We look for the pressure at which Si11Ge3 (Imm2) has a lattice parameter b of 3.908 Å, within 0.004 Å. The runs use SevenNet-l3i5 in SevenNet 0.13.0. The search is limited to 0, 1.5, 3 and 6 GPa. Runs at other settings are not possible.

A first calculation at 6 GPa returns 3.828 Å. Because pressure usually shortens the lattice parameters, a result that is too low calls for a move toward 1.5 GPa. That run gives 3.885 Å. A straight line through the last two points gives about −0.3 GPa. The nearest available setting is 0 GPa. It yields 3.906 Å. The value is close enough. The search ends after three runs.